A target transverse speed of sound among crystals that contain zinc

Here 11 crystals that contain zinc are searched for a transverse speed of sound of 1.96 km/s, within 0.03 km/s, with one candidate at a time calculated by LDA in GPAW 26.7.0.

For each candidate, earlier calculations give the volume per atom shown in the table.

```
candidate	structure	volume per atom (Å³)
ZnCdTe2	P-4m2	29.517
Na4Mg3ZnAs4	I-42m	21.032
LaZn	CsCl type	24.198
MgZn2Se3	Imm2	22.726
ZnTe	wurtzite	26.636
MgZnS2	P-4m2	20.127
LuZn	CsCl type	19.277
ZnCdO2	P-4m2	13.153
ZrZnCu2	Heusler	13.862
ZnHg2Te3	I-4m2	30.953
CdZnS2	P-4m2	20.965
```

Among crystals that contain zinc, a larger volume per atom has mostly gone with a lower transverse speed of sound in earlier results, and this guides the search.

The first candidate is ZnHg2Te3, and its transverse speed of sound comes out as 1.53 km/s. Next, because the value is too low, comes LaZn, whose volume per atom of 24.198 Å³ is smaller. Its result is 1.96 km/s. The crystal thus meets the target within the tolerance, and the search ended.